## Screening of crystals of space group P3m1 for a chosen Debye temperature

Among 12 crystals of space group P3m1, I searched for one whose Debye temperature is 68 K to within 10 K. Each candidate was calculated separately with PET-OMat-S in UPET 0.3.1.

From earlier calculations I already have the mean nearest-neighbour distance for every candidate, as shown in the following table.

```
candidate   mean nearest-neighbour distance (Å)
Sr2PH                                    2.7213
Cd2HgS3                                  2.5752
YAlInN3                                  2.2517
TaSi3C4                                  1.9288
CoRhBiAs                                 2.5385
ZnCd5Se3S3                               2.5570
GaInP2                                   2.4369
Ta2NbMoP4                                2.5167
NiRhRu2                                  2.5840
AlInSbN                                  2.1749
GaAuBi2                                  2.7946
TiCo8W3                                  2.4517
```

Earlier results for crystals of space group P3m1 show that those with a larger mean nearest-neighbour distance mostly have a lower Debye temperature. I use this to guide the choice.

1. I began with Sr2PH, whose Debye temperature I calculated as 212 K.
2. To bring the value down, I picked GaAuBi2, with a larger mean nearest-neighbour distance (2.7946 Å), and got 66 K.

With this result inside the tolerance, I have found the crystal, after two runs.